Calculations with PET-OMat-S in UPET, one candidate at a time, look for a transverse speed of sound of 3.0 km/s within 0.1 km/s among 15 crystals of space group P-3m1. Known mean atomic mass of each candidate:

| candidate | mean atomic mass (u) |
|---|---|
| ZrTi5N6 | 34.6 |
| ZrHfNbN3 | 67.4 |
| MnMoP2 | 53.2 |
| HfTi2C2N | 52.0 |
| CoNi2 | 58.8 |
| GaNi9Ge2 | 61.9 |
| TaMo3N4 | 65.6 |
| Ta2Nb3Mo | 122.8 |
| Al2CuRu3 | 70.1 |
| HfTiN2 | 63.6 |
| NiWP2 | 76.1 |
| Sc5TiN6 | 29.7 |
| Lu2O3 | 79.6 |
| Co6Ir | 78.0 |
| VWN2 | 65.7 |

In earlier results for crystals of space group P-3m1, mean atomic masses and transverse speeds of sound mostly move in opposite directions: a higher mean atomic mass usually means a lower transverse speed of sound. This guides the choice. MnMoP2 first. Its transverse speed of sound comes out as 4.0 km/s. The value is above the target, so the next candidate has a higher mean atomic mass. This is Al2CuRu3 (70.1 u), which gives 3.2 km/s. Linear estimate: mean atomic mass of about 74.3 u. Closest remaining candidate NiWP2 (76.1 u) gives 3.2 km/s. Above the target, so a higher mean atomic mass is tried next. Lu2O3, at 79.6 u, gives 2.1 km/s. Since the target is undershot, the next candidate is Co6Ir, whose mean atomic mass is lower at 78.0 u, and it returns 3.0 km/s. Co6Ir meets the target with 3.0 km/s, after five runs.